The question is at which pressure the lattice parameter a of Rb12IBr10Cl (C2/m) reaches 17.470 Å. A tolerance of 0.050 Å is allowed. Calculations with CHGNet 0.3.0+D3(BJ) in the chgnet package answer it. The search is limited to the settings 0, 1.5, 3 and 4.5 GPa.

At 0 GPa, the first run yields 18.558 Å. The value so far is too high. We know that pressure usually shortens the lattice parameters. The next setting is therefore 1.5 GPa. It gives 18.072 Å. A straight line through the last two runs reaches the target at about 3.4 GPa. The nearest available setting is 3 GPa. It gives 17.739 Å. Draw a straight line through the last two points. It meets the target near 4.2 GPa. At 4.5 GPa, the closest setting, we get 17.460 Å. This is close enough. The search is complete after four runs.

The runs are summarized in the following table. They appear in the order in which they were carried out.

```json
[
  {"pressure (GPa)": 0, "a (Å)": 18.558},
  {"pressure (GPa)": 1.5, "a (Å)": 18.072},
  {"pressure (GPa)": 3, "a (Å)": 17.739},
  {"pressure (GPa)": 4.5, "a (Å)": 17.460}
]
```